## The biaxial strain in the (0001) plane needed for a set band gap of InTe (P-6m2)

For InTe (P-6m2), find the biaxial strain in the (0001) plane that gives a band gap of 0.34 eV, within 0.02 eV. Method PBE+D4, program CP2K. Runs are possible only at -1.5, -0.75, 0 and +1.5 %.

Beginning at +1.5 %: 0.00 eV. Value too low at the extreme setting of the first run. That leaves settings on one side only. Next: 0 %, giving 0.19 eV. By a linear estimate the target lies at about −1.18 %. Next run at −1.5 %, the nearest setting: 0.47 eV. A straight line through the last two runs reaches the target near −0.80 %. The nearest available setting is −0.75 %, which gives 0.33 eV. That meets the target of 0.34 eV within tolerance after four runs. Search complete.

Below is every run from this text, in run order.

<table>
<tr><th>strain (%)</th><th>band gap (eV)</th></tr>
<tr><td>1.5</td><td>0.00</td></tr>
<tr><td>0</td><td>0.19</td></tr>
<tr><td>−1.5</td><td>0.47</td></tr>
<tr><td>−0.75</td><td>0.33</td></tr>
</table>